11 crystals of space group Pm-3n. Looking for a formation energy of −2.895 eV/atom (within 0.020 eV/atom). One calculation per candidate, LDA in VASP 6.6.1.

Candidates and their mean atomic mass, known in advance:

```
candidate  mean atomic mass (u)
V3Ir                       86.3
V3Ni                       52.9
NiMo3                      86.6
AgMo3                      98.9
Mo3Sn                     101.6
Mo3Si                      79.0
Nb3Au                     118.9
Nb3Ge                      87.8
Ta3Sn                     165.4
MgO                        20.2
Mo3Ge                      90.1
```

We pick using a trend seen before in crystals of space group Pm-3n. Those with a higher mean atomic mass mostly have a higher formation energy. The trend is not assumed beyond crystals of space group Pm-3n.

1. V3Ni first. Result: −0.172 eV/atom.
2. Over target, so lower mean atomic mass next. Candidate MgO, mean atomic mass 20.2 u. Result: −2.895 eV/atom.

This is the crystal we were looking for. The search ends.